## Looking through films that contain aluminium for a target minimum direct gap

Finding which of the 13 films that contain aluminium has a minimum direct gap of 2.201 eV, within 0.090 eV, meant calculating the candidates one after the other, which I did with PBE in the unnamed plane-wave code. Earlier calculations give the mean nearest-neighbour distance for every candidate, and I have collected these in the following table.

| candidate | crystal structure | film | mean nearest-neighbour distance (Å) |
|---|---|---|---|
| AlGa2P3(010) | Imm2 | 11.7 Å | 2.3605 |
| Al2O3(100) | Pbcn | 10.6 Å | 1.8485 |
| Al2GaIn2P5(11-20) | R3m | 8.0 Å | 2.3947 |
| AlInBiAs(11-20) | R3m | 11.2 Å | 2.5933 |
| GaAlP2(11-20) | P3m1 | 7.8 Å | 2.3403 |
| AlGaBAs3(11-20) | P3m1 | 3.8 Å | 2.2115 |
| Al3Ga3Sb2As4(010) | Cm | 12.5 Å | 2.5125 |
| AlTlAsP(010) | Pm | 18.7 Å | 2.4674 |
| AlGaAsN(11-20) | P3m1 | 3.6 Å | 1.9727 |
| AlAgSe2(110) | I-42d | 4.3 Å | 2.4098 |
| AlBAs2(11-20) | R3m | 9.3 Å | 2.1631 |
| Al4Ga6Sb5As5(11-20) | – | 9 Å, As at the surface | 2.5548 |
| AlInSbAs(11-20) | P3m1 | 8.6 Å | 2.5640 |

In earlier results for films that contain aluminium, the ones with a larger mean nearest-neighbour distance mostly have a smaller minimum direct gap, so I picked candidates with that in mind.

1. I started with Al3Ga3Sb2As4(010), whose minimum direct gap came out at 0.753 eV.
2. Being too low, the result pointed to a crystal with a smaller mean nearest-neighbour distance. That was AlBAs2(11-20), at 2.1631 Å, with a result of 0.873 eV.
3. Since the result was below the target, I moved to Al2O3(100), with a smaller mean nearest-neighbour distance of 1.8485 Å, and got 3.961 eV.
4. A linear estimate from the last two results gives a mean nearest-neighbour distance of roughly 2.0278 Å, so I took AlGaAsN(11-20), the nearest of those left at 1.9727 Å, and got 2.166 eV.

That matches 2.201 eV, so this crystal is the one the search was after.